### Finding the biaxial strain in the (010) plane at which VReMo2S8 (Pmm2) reaches a target volume per atom

For VReMo2S8 (Pmm2), the aim is to find the biaxial strain in the (010) plane at which the volume per atom comes to 17.286 Å³, within 0.070 Å³, using PBE+D3(BJ) calculations in VASP. Only the settings -2.4, -1.2, 0, +1.2 and +2.4 % were available for the runs.

Starting at 0 %, the calculation gives 16.573 Å³. It is known that stretching a crystal usually gives it more volume. With the present value too low, the next run therefore uses +1.2 %, which yields 16.934 Å³. From a straight line through the last two points, about +2.4 % should reach the target. Running at the nearest setting, +2.4 %, gives 17.315 Å³. This is within the tolerance, so the search ends here.